Which biaxial strain in the (001) plane gives Pt6Si2Ge (Fmmm) a mean nearest-neighbour distance of 2.4676 Å, within 0.0020 Å? We answer this with PET-OMAD-S calculations in UPET. The answer has to come from a fixed set of settings, because runs are possible only at -0.8, 0, +0.8 and +1.6 %.

At 0 %, our first run yields 2.4728 Å.

The last value is too high, and stretching a crystal usually moves its atoms apart. So we step to -0.8 %, where the calculation returns 2.4641 Å.

Settings -0.8 % and 0 % are neighbours, and their results bracket 2.4676 Å. Neither result is close enough. We report -0.8 % as the closest, at 2.4641 Å, and a linear interpolation puts the target near -0.48 %.